At what strain along [1-100] under uniaxial stress does SiC (P3m1) have a minimum direct gap of 4.12 eV, within 0.01 eV? Calculations with HSE06@PBE in GPAW 26.7.0 answer this. Relaxed structures served as input, obtained beforehand with r2SCAN. Runs exist for 0, +1.2, +2.4 and +3.6 % only.

The search begins at +2.4 %, with a result of 4.07 eV. Too low, and with only one point the trend is unknown. A run at 0 % gives 4.17 eV. The last two runs, joined by a straight line, point to roughly +1.2 %. +1.2 % is the closest setting available and yields 4.12 eV. The search is complete after three runs, since the result lies within the tolerance.